### Identification of a crystal with a specified elastic constant C44 among crystals that contain tantalum

Among 9 crystals that contain tantalum, a crystal is sought whose elastic constant C44 is 39.66 GPa, to within 2.00 GPa. For this purpose the elastic constant C44 is calculated candidate by candidate with PET-MAD-S 1.6+D3(BJ) using UPET 0.3.1. Values of the volume per atom are available from earlier calculations for all candidates and are summarised in the following table.

| candidate | volume per atom (Å³) |
|---|---|
| TaAgO3 (Fd-3m) | 13.984 |
| TaRuP (half-Heusler) | 16.457 |
| Rb2TaNbS6 (Fm-3m) | 22.890 |
| TaRuBi (half-Heusler) | 20.019 |
| TaRuAs (half-Heusler) | 17.187 |
| Cs2TaNbS6 (Fm-3m) | 23.404 |
| TaP (I4_1md) | 15.409 |
| TaN (I4_1md) | 10.623 |
| TaAs (I4_1md) | 17.025 |

Among crystals that contain tantalum, earlier results indicate that the elastic constant C44 is mostly lower where the volume per atom is larger. The candidates are selected with this in mind.

As the first candidate, TaP is taken. Its elastic constant C44 comes out as 102.27 GPa. The value is too high. The next candidate is therefore TaRuBi, whose volume per atom is larger, at 20.019 Å³, and for which 44.06 GPa is obtained. To lower the result, a crystal with a larger volume per atom is required, and Rb2TaNbS6, with 22.890 Å³, is selected. It gives 38.84 GPa. With this, the crystal that was sought has been found.